**SiC (wurtzite): adjusting biaxial strain in the (0001) plane to obtain a required volume per atom**

The aim is to find the biaxial strain in the (0001) plane at which SiC (wurtzite) attains a volume per atom of 10.34 Å³ (tolerance 0.02 Å³). Calculations with CHGNet 0.3.0 in the chgnet package are used to answer this. Results can be obtained at -1.5, -0.75, 0, +0.75 and +1.5 %. Intermediate or additional settings are not available.

The run at 0 % returns 10.51 Å³. At this stage the result is too high. It is known that stretching a crystal usually gives it more volume. The search therefore moves to -1.5 %, where the value is 10.33 Å³. With this result inside the tolerance, the search stops. By interpolation, a value of precisely 10.34 Å³ corresponds to roughly -1.417 %.